Calculations with PBEsol in Quantum ESPRESSO are run on 14 films that contain magnesium in turn. The aim is a band gap of 2.2 eV. The tolerance is 0.1 eV.

Each candidate has a mean nearest-neighbour distance from earlier calculations. These values are collected in the following table.

| candidate | crystal structure | film | mean nearest-neighbour distance (Å) |
|---|---|---|---|
| MgSiN2(100) | Pna2_1 | 10.6 Å | 1.78 |
| MgGaAu2(10-10) | P6_3/mmc | 11.4 Å | 2.63 |
| MgTiO3(11-20) | R-3 | 10.1 Å | 1.88 |
| Mg2Sn(111) | antifluorite | 7.8 Å | 2.86 |
| Mg4InSb(11-20) | R-3m | 9.5 Å | 2.82 |
| CaMg2Sb2(0001) | – | 8 Å, Mg at the surface | 2.85 |
| MgV2O6(010) | C2/m | 6.9 Å | 1.72 |
| MgPb(100) | Pmma | 10.7 Å | 3.14 |
| MgZn2P2(11-20) | P-3m1 | 5.9 Å | 2.43 |
| MgZnO2(11-20) | R-3m | 6.0 Å | 2.00 |
| Mg2Si2SO5(100) | – | 12 Å, S at the surface | 1.75 |
| YMgAu2(110) | – | 9 Å, Y at the surface | 2.84 |
| MgScPtSi(10-10) | P6_3mc | 7.5 Å | 2.57 |
| MgCd4Se5(100) | I-4m2 | 8.6 Å | 2.57 |

Earlier results for films that contain magnesium show that those with a larger mean nearest-neighbour distance mostly have a smaller band gap. This guides the choice of candidates.

The search starts with MgV2O6(010). The result is 2.8 eV. The target is lower than this result. The next choice is MgZnO2(11-20), whose mean nearest-neighbour distance is larger, at 2.00 Å. It gives 1.1 eV. A straight line through the last two results puts the target at a mean nearest-neighbour distance of about 1.82 Å. Among the remaining candidates, MgSiN2(100) comes nearest, at 1.78 Å. It gives 2.2 eV. The sought crystal has been found. No further candidates are checked.